At which shear strain between [0001] and [11-20] does the mean nearest-neighbour distance of CdSe (wurtzite) come to 2.6104 Å, within 0.0008 Å? Calculations with bond-order in LAMMPS answer this. Runs are available only at the following settings: 0, +2.25, +4.5 and +6.75 %.

Starting at +4.5 %, the calculation gives 2.6087 Å. Too low so far. To find out which way to move, a second run is done at 0 %, with a result of 2.6175 Å. The target sits between what 0 % and +4.5 % give, so the run at +2.25 % comes next and yields 2.6126 Å. No setting meets the tolerance. The target of 2.6104 Å lies between the results for +2.25 % and +4.5 %, but neither is close enough. The closest is +4.5 %, with 2.6087 Å. A straight line between the two results reaches 2.6104 Å at about +3.5 %.